Target: a band gap of 3.4 eV, with a tolerance of 0.3 eV, from a pool of 10 crystals that contain boron. We calculate candidates one by one with HSE06 in VASP. The crystal structures were relaxed beforehand with PBEsol, a different method from the one used here.

Listed below is the known mean atomic mass for each of the candidates.

```
candidate            mean atomic mass (u)
InBSbP (Pmm2)                       69.59
Ga3BAs2N2 (Pm)                      49.73
YSc3B4O12 (R32)                     22.95
Al2BAs3 (I-4m2)                     48.26
AlBN2 (R-3m)                        16.45
ScAl2BN4 (P-42m)                    20.72
Al3InB2N6 (P1)                      25.12
NaBS2 (P2_1/c)                      24.48
Na2BH4ClO4 (P4/nmm)                 13.36
B3AsPN (P3m1)                       25.39
```

For crystals that contain boron, earlier results point to a pattern: when the mean atomic mass is higher, the band gap is mostly smaller. We choose candidates with that in mind.

The first candidate is InBSbP, and its band gap comes out as 0.0 eV.

Too low, which points to a lower mean atomic mass. Al2BAs3, at 48.26 u, gives 1.5 eV.

Drawing a line through the last two points, the target sits near a mean atomic mass of 21.24 u. ScAl2BN4 comes closest with 20.72 u and gives 3.6 eV.

So this crystal is the one we were looking for.